Using SevenNet-l3i5 in SevenNet, I calculate the minimum optical phonon frequency of one candidate at a time until one of 12 crystals that contain nickel reaches 159 cm⁻¹, within 4 cm⁻¹. From earlier calculations I already know the volume per atom of each candidate:

```
candidate,structure,volume per atom (Å³)
Mn3Zn4Ni,Cmmm,13.210
CoNiPt2Ge4,Pm,15.077
ZnNi3,Cu3Au type,11.376
Ni2PtRuSi4,Pm,13.498
CoNi3,I4/mmm,10.839
Ni3PtSiPb,P3m1,14.696
Fe3Co3Ni4Pd2,Cm,11.562
In2NiPd,P2_1/m,17.710
CoNiSiGe,Pmm2,12.314
CoNi3PdPt3,P-4m2,13.206
FeNi2Si,Heusler,11.480
Hf2NiPtSi4,Pm,16.301
```

I choose the next candidate using a trend from earlier results: in crystals that contain nickel, a larger volume per atom mostly comes with a lower minimum optical phonon frequency.

For Ni2PtRuSi4, the first crystal I calculate, the result is 88 cm⁻¹. The value falls short of the target, so I move to CoNi3, whose volume per atom of 10.839 Å³ is smaller. The calculation gives 158 cm⁻¹. This crystal meets the requirement, so no further candidates need to be checked.